This search covers 14 crystals of space group Pm-3m and targets a density of 6.46 g/cm³ within 0.30 g/cm³. The density is calculated for each candidate in turn, with PET-OMat-S in UPET.

The candidates and their known mean atomic mass are as follows.

| candidate | mean atomic mass (u) |
|---|---|
| MgZn3Se4 | 67.0 |
| Fe15Co | 56.0 |
| Sn3PbTe4 | 134.2 |
| Hf3VN4 | 80.3 |
| Na4Cl3F | 27.2 |
| Mn4P | 50.1 |
| BaB6 | 28.9 |
| CdSn3S4 | 74.6 |
| Ca3CS | 32.9 |
| V3CdN | 55.8 |
| La3YN4 | 70.2 |
| Sn4TeS3 | 87.3 |
| Mn15Co | 55.2 |
| Al8Pt5Ru3 | 93.4 |

We are guided by a trend from earlier results for crystals of space group Pm-3m: a higher mean atomic mass mostly comes with a higher density. We start with Na4Cl3F, which gives 2.14 g/cm³. The value is too low, and La3YN4, having a higher mean atomic mass of 70.2 u, is therefore examined. It gives 6.56 g/cm³. This crystal fits the search, and no further candidates need to be checked.